The aim is to find the share of In replaced by Ga at which the lattice parameter a of InAs (zinc blende) reaches 5.86 Å, within 0.02 Å. This is determined by calculations with PBE in ABINIT. The setting can take only the values 0, 25, 50, 75 and 100 %, and no others are available for calculation.

At 25 %, the first run yields 6.08 Å. The value lies above the target. To establish the direction, a second run is made at 0 %, with the result 6.19 Å.

A linear estimate from the last two runs places the target near 75 %. The closest available setting is 75 %, which gives 5.86 Å. This satisfies the tolerance. In total the search comprised three runs.

The following table gives all runs in order of execution.

| share replaced (%) | a (Å) |
|---|---|
| 25 | 6.08 |
| 0 | 6.19 |
| 75 | 5.86 |